The question is at which biaxial strain in the (0001) plane the in-plane stress of ZnSnN2 (R3m) reaches 5.92 GPa, within 0.70 GPa. We answer it with LDA calculations in CP2K 2026.2. The set of possible runs is limited to -2, -1, +1 and +2 %.

Starting at -2 %, the result is -7.46 GPa. The current value is too low. It is known that more stretching needs more tensile stress. Following that, the next setting is +1 %, with a result of 3.23 GPa.

A linear estimate from the last two points puts the target near +1.8 %. So we go to +2 %, the closest available setting, and get 6.32 GPa. This result is within the tolerance, which ends the search.